A crystal with a chosen effective electron mass among crystals that contain lutetium

There are 8 crystals that contain lutetium to choose from. We want one with an effective electron mass of 0.37 mₑ, give or take 0.01 mₑ. We calculate one candidate at a time with HSE06 in the unnamed plane-wave code. For each candidate, the band gap is already known from earlier calculations. The table shows these values.

```
candidate           structure  band gap (eV)
Lu2TaN3O                 Immm          1.212
LaLu3Al4O12             Im-3m          4.724
La3LuAl4O12             Im-3m          4.828
LuBiO4                 I4_1/a          2.483
LaLuAl2O6              P4/mmm          4.726
LuTaO4                 Cmc2_1          5.182
LuAlO3       cubic perovskite          4.671
LaLuGa2O6                 R32          5.534
```

Among crystals that contain lutetium, a larger band gap mostly goes with a larger effective electron mass. This is known from earlier results. It guided my choice.

1. The first candidate is LaLuAl2O6. Its effective electron mass comes out as 0.45 mₑ.
2. The value is too high, so the next crystal needs a smaller band gap. We try LaLu3Al4O12 (4.724 eV) and get 0.45 mₑ.
3. Since the result is too high, we look for a smaller band gap. LuAlO3 has 4.671 eV. Its result is 0.44 mₑ.
4. This is too high. So we pick a crystal with a smaller band gap: LuBiO4, with 2.483 eV. It gives 0.33 mₑ.

The closest result was LuBiO4's, at 0.33 mₑ. It is still outside the range where the wanted crystal should be. That range is 2.483 eV to 4.671 eV for the band gap, based on the results so far and the search rule. No untried candidate falls inside it, so the search ends here.